The question here is the biaxial strain in the (0001) plane at which InN (wurtzite) attains a density of 6.408 g/cm³, within 0.020 g/cm³, and it is answered by calculations with PBE in VASP. Runs could be performed at -1.5, 0, +1.5 and +3 % and at no other settings.

To begin with, a run at 0 % gives 6.647 g/cm³. Here the value was too high, and stretching a crystal usually lowers its density. The next setting chosen on that basis was +1.5 %, giving 6.525 g/cm³. A straight line through the last two runs reaches the target at about +2.9 %. The nearest available setting is +3 %, which gives 6.410 g/cm³. Since this is within the tolerance of the target value, the search was complete after three runs.